We look for a crystal with a band gap of 0.44 eV, within 0.10 eV, among 13 crystals that contain lead. Each candidate is calculated separately with PBEsol, using VASP 6.6.1. The formation energy of each candidate is already known from earlier calculations and is listed in the table below.

| candidate | formation energy (eV/atom) |
|---|---|
| GePb2Te3 (P3m1) | -0.257 |
| Hg3PbTe2Se2 (Cm) | -0.153 |
| Cs2CdPbF6 (Fm-3m) | -2.486 |
| SrZr2PbS6 (Pmm2) | -1.380 |
| CdSn2Pb3S6 (Cmmm) | -0.502 |
| Mn2GaNi4Pb (R-3m) | -0.070 |
| VPb2SbO6 (P4/mmm) | -1.590 |
| Nb3Pb (Cu3Au type) | 0.147 |
| SrSn2PbO6 (P-6m2) | -1.607 |
| TiSnPb2O6 (Imm2) | -1.948 |
| BaZr2PbO6 (Pm) | -2.979 |
| SrSi2Pb2 (P-3m1) | -0.017 |
| CdGePbTe4 (I-4) | -0.092 |

Earlier results for crystals that contain lead show that those with a higher formation energy mostly have a smaller band gap. This trend guides the choice of the next candidate.

The first calculation, for BaZr2PbO6, yields a band gap of 3.32 eV.

As the result exceeds the target, we turn to a crystal with a higher formation energy, namely GePb2Te3 (-0.257 eV/atom), which yields 0.43 eV.

That value is close enough to the target of 0.44 eV, so this crystal is the one sought.